Target: a maximum zone-centre phonon frequency without LO shift of 1238.4 cm⁻¹, within 40.0 cm⁻¹, among 12 crystals that contain phosphorus. Each candidate is calculated in turn with PBE+D3(BJ) in VASP. The table lists the known mean atomic mass of every candidate.

```
candidate,structure,mean atomic mass (u)
Al4As3P,Cm,45
B4AsPN2,Imm2,22
AlBP2,P-6m2,25
BiPTe2S,R3m,105
WMoP2Cl2,P-6m2,69
Cd2PI,R3m,96
AlB2PN2,Cm,18
AsPTe2Se,R3m,88
AlAgPCl,R3m,50
As4P3Br3,Cm,63
ZrPI,P3m1,83
B2PN,Cmm2,17
```

In crystals that contain phosphorus, earlier results link a higher mean atomic mass mostly to a lower maximum zone-centre phonon frequency without LO shift. This trend guides which candidate comes next.

1. We start with As4P3Br3, which gives 368.5 cm⁻¹.
2. The result is too low. Next is B2PN, whose mean atomic mass is lower (17 u), giving 1241.4 cm⁻¹.

With the target of 1238.4 cm⁻¹ met within tolerance, this crystal ends the search. In total, two runs were made.